### Finding the biaxial strain in the (0001) plane that sets the mean nearest-neighbour distance of HfSnSe4 (P-3m1)

Which biaxial strain in the (0001) plane brings the mean nearest-neighbour distance of HfSnSe4 (P-3m1) to 2.695 Å within 0.001 Å? Runs with PBE+D3(BJ) in VASP 6.6.1 answer this. Calculations exist for -1.6, -0.8, 0, +0.8 and +1.6 % and for no other settings.

First run: -0.8 %, giving 2.688 Å. The current value is too low, and stretching a crystal usually moves its atoms apart. We therefore try +0.8 % and get 2.702 Å. A linear estimate from the last two runs points to about 0.00 %. We run the nearest setting, 0 %, and get 2.695 Å. The value is close enough. The search ends after three runs.